Finding the biaxial strain in the (0001) plane at which SiGe6Sn5 (P31m) reaches a target density

This section determines which biaxial strain in the (0001) plane brings the density of SiGe6Sn5 (P31m) to 4.98 g/cm³ within 0.01 g/cm³, using PET-OMat-S in UPET 0.3.1. Calculations are available only at -1, 0, +1 and +2 %.

The initial run is made at 0 % and gives 5.15 g/cm³.

It is known that stretching a crystal usually lowers its density. Given a result that is too high, the search continued with +1 %, which gave 5.06 g/cm³.

From a linear estimate through the last two points, the target lies at about +1.9 %. The next run therefore uses +2 % and gives 4.98 g/cm³.

This satisfies the tolerance around the target 4.98 g/cm³, and the search concludes after three runs.

The following table summarises every run discussed above, listed in the order of execution.

<table>
<tr><th>strain (%)</th><th>density (g/cm³)</th></tr>
<tr><td>0</td><td>5.15</td></tr>
<tr><td>1</td><td>5.06</td></tr>
<tr><td>2</td><td>4.98</td></tr>
</table>